Out of 9 crystals of space group P4_2/mnm, I want one whose shortest interatomic distance comes to 2.67 Å within 0.03 Å. The calculations use PBEsol in the unnamed plane-wave code, and I do them for one candidate at a time.

The table below gives the known mean atomic mass of each candidate.

```
candidate,mean atomic mass (u)
WTe2,146.3
BP,20.9
BN,12.4
In3Ru,111.4
InP,72.9
Zr2N,65.5
Ga3Co,67.0
BAs,42.9
In3Co,100.8
```

Earlier results for crystals of space group P4_2/mnm show that those with a higher mean atomic mass mostly have a larger shortest interatomic distance. I used this to guide the choice. Starting with Ga3Co, I obtain a shortest interatomic distance of 2.34 Å. The value lies below the target, which points to a higher mean atomic mass. The next candidate is In3Co, with 100.8 u, and it yields 2.58 Å. From the last two runs, a straight line reaches the target at a mean atomic mass of about 113.5 u. I took In3Ru (111.4 u), the nearest one left, and got 2.65 Å. The result meets the target value 2.67 Å, so this is the crystal I was looking for.